### On the choice of biaxial strain in the (001) plane that gives Na5I2Cl3 (C2/m) a desired strain normal to the plane

For Na5I2Cl3 (C2/m), the aim is to find the biaxial strain in the (001) plane at which the strain normal to the plane comes to -0.55 % within 0.07 %. Calculations with PBE, carried out in GPAW, settle the matter. It should be kept in mind that the available settings are restricted to -1, -0.5, +0.5 and +1 %, and no calculation can be performed between or beyond them.

At +1 %, the starting point, the result is -0.74 %.

It is known that a crystal that is stretched in a plane usually gets thinner across it. With the current value too low, this fixes the side on which the search must continue, and the run with -0.5 % returned 0.39 %.

Because the target lies between what -0.5 % and +1 % give, a run at the intermediate setting +0.5 % follows, with the result -0.38 %.

No available setting gives a result within the tolerance. The target -0.55 % falls between the results for the neighbouring settings +0.5 % and +1 %, yet both remain too far from it. Of these, +0.5 % comes closest, at -0.38 %. Interpolating linearly between them, the target would be reached near +0.74 %.